## Finding the pressure that gives ZnSiN2 (R3m) a wanted density

At which pressure does ZnSiN2 (R3m) have a density of 4.962 g/cm³, within 0.010 g/cm³? To find out, we run PBE+D3(BJ) calculations in Quantum ESPRESSO at several settings. Here the available settings are 0, 3, 6 and 9 GPa, and results exist for no others.

The first run, at 0 GPa, gives 4.809 g/cm³. We know that pressure raises the density. With the value so far too low, this tells us to continue with 6 GPa, and that run yields 4.959 g/cm³. Since this lies within the tolerance of the target value, we stop here, having made two runs in total.